The question is which of 14 films with (100) faces has an ionisation energy of 3.2 eV, within 0.2 eV. The ionisation energy is calculated with HSE06@PBE in GPAW, one candidate at a time. The geometries come from an earlier relaxation with r2SCAN.

For each candidate the band gap is known from earlier calculations and appears in the following table.

```
candidate        crystal structure             film  band gap (eV)
Cd2TeSe(100)                Pmn2_1            8.9 Å            2.1
AlInAsP(100)                Pmn2_1           10.2 Å            1.7
KAuS(100)                     Cmcm           12.5 Å            3.0
Ga5As4P(100)                  Imm2            4.0 Å            2.3
SiGe(100)                     Ama2  9.8 Å, H-capped            1.6
MgTaNbO6(100)              P-42_1m            9.5 Å            4.8
Ga2InAs2P(100)                Imm2            4.1 Å            2.4
CsAuO(100)                    Cmcm            5.8 Å            2.3
GaInAg2Se4(100)                I-4            9.0 Å            1.5
BSbO4(100)                     I-4            9.6 Å            4.5
ZrSeO(100)                  P4/nmm            3.6 Å            2.4
YOF(100)                    P4/nmm            7.6 Å            5.5
KMgBi(100)                  P4/nmm            4.9 Å            1.2
LiC(100)                      Immm           10.9 Å            4.6
```

The choice is guided by earlier results for films with (100) faces, in which the ionisation energy is mostly higher where the band gap is larger. The search starts with Ga2InAs2P(100), which gives 5.7 eV. Too high. Moving to a smaller band gap, the next candidate is KMgBi(100) (1.2 eV), which gives 3.3 eV. The result meets the target of 3.2 eV within the tolerance, so this is the crystal sought.